## Searching films with (010) faces for a target ionisation energy

The question here is which of 13 films with (010) faces has an ionisation energy of 5.813 eV, within 0.090 eV. The ionisation energy is calculated with PBE0@PBE in GPAW, one candidate at a time. The crystal structures were relaxed beforehand with a different method, LDA.

For each candidate, the band gap from earlier calculations is as follows.

| candidate | crystal structure | film | band gap (eV) |
|---|---|---|---|
| ZrHfO4(010) | Pmmn | 7.1 Å | 6.14 |
| Ta2O5(010) | Cmmm | 6.5 Å | 4.49 |
| SnSiO4(010) | Cmmm | 9.6 Å | 4.03 |
| Ga2S3(010) | Cc | 6.3 Å | 3.78 |
| MgZn2TeS2(010) | – | 12 Å, Te at the surface | 2.78 |
| ZnCd2Te2S(010) | Imm2 | 8.6 Å | 2.53 |
| Al3Sb2As(010) | Imm2 | 6.3 Å | 1.27 |
| GeSe2(010) | Fdd2 | 21.3 Å | 3.08 |
| MgZn2SeS2(010) | – | 12 Å, Se at the surface | 4.06 |
| ZrO2(010) | P2_1/c | 10.4 Å | 4.13 |
| ZnCd2Te2Se(010) | Imm2 | 6.5 Å | 2.68 |
| Li2TaNbN4(010) | C2/m | 7.6 Å | 2.44 |
| ZnCdHgS3(010) | Imm2 | 5.9 Å | 3.12 |

Among films with (010) faces, a larger band gap has mostly gone with a higher ionisation energy in earlier results. We use this to pick the next candidate.

We start with Ga2S3(010). Its ionisation energy is 7.468 eV. The value is too high, which points to a smaller band gap. The next choice, Al3Sb2As(010) at 1.27 eV, yields 5.816 eV. So this is the crystal that was looked for, and no further candidates need to be checked.